The target is a minimum optical phonon frequency of 125.40 cm⁻¹, within 6.00 cm⁻¹, and the candidates are 9 crystals that contain boron. Calculations with PET-OMat-S in UPET 0.3.1 are run for one candidate after another.

Earlier calculations provide the bulk modulus for every candidate, as shown in the following table.

| candidate | structure | bulk modulus (GPa) |
|---|---|---|
| FeCoB2 | Imma | 271.54 |
| Ga5BSb5As | Pmm2 | 51.97 |
| Ga2BSbAs2 | Cm | 67.90 |
| B5P4N | Cm | 172.45 |
| CoNiB2 | Pmc2_1 | 278.69 |
| Mg2MoB6 | P6/mmm | 187.44 |
| ScVB2O6 | R-3 | 166.79 |
| In2BSb2As | P3m1 | 48.24 |
| Fe2CoNiB4 | Pm | 269.16 |

Among crystals that contain boron, a higher bulk modulus has mostly gone with a higher minimum optical phonon frequency in earlier results. This trend guides the choice of candidates.

The first crystal to be calculated is Ga5BSb5As, and the result is 27.36 cm⁻¹. The result is below the target. The search therefore moves to a crystal with a higher bulk modulus, Mg2MoB6 (187.44 GPa), which gives 117.34 cm⁻¹. To bring the value up, the next candidate should have a higher bulk modulus. The choice is Fe2CoNiB4, at 269.16 GPa, which gives 190.93 cm⁻¹. The search over three runs did not find the crystal it was looking for. Based on the guiding rule and the values obtained, its bulk modulus should lie between 187.44 GPa and 269.16 GPa. No untried candidate falls in this window. The value closest to the aim was 117.34 cm⁻¹, for Mg2MoB6.